There are 10 candidates, all of them films with (110) faces. We want one with an ionisation energy of 3.9 eV, accurate to 0.2 eV. The calculations use HSE06, run in VASP 6.6.1. The crystal structures were relaxed beforehand with r2SCAN.

Earlier calculations give the band gap of each candidate. The table below lists these values.

| candidate | crystal structure | film | band gap (eV) |
|---|---|---|---|
| TiO2(110) | rutile | 9.8 Å | 2.82 |
| MgZnO2(110) | P4/mmm | 8.5 Å | 2.87 |
| HfNiGe(110) | half-Heusler | 12.3 Å | 0.38 |
| SrCaPCl(110) | P4/mmm | 9.1 Å | 1.65 |
| Cs2PtH3F3(110) | Fmm2 | 6.2 Å | 4.08 |
| SnSe(110) | rock salt | 12.6 Å | 0.99 |
| YPtSb(110) | half-Heusler | 4.6 Å | 0.53 |
| MgScGa(110) | half-Heusler | 6.8 Å | 0.18 |
| SnTe(110) | rock salt | 4.5 Å | 1.36 |
| ScAsO4(110) | I4_1/amd | 9.5 Å | 5.32 |

Among films with (110) faces, a larger band gap mostly goes with a higher ionisation energy. This is known from earlier results. It helps us choose the next candidate.

The first candidate is SnSe(110). Its ionisation energy comes out as 4.7 eV.

Too high. Next comes MgScGa(110), with a smaller band gap of 0.18 eV. It yields 4.1 eV.

This is within the tolerance. So this crystal is the one we were looking for.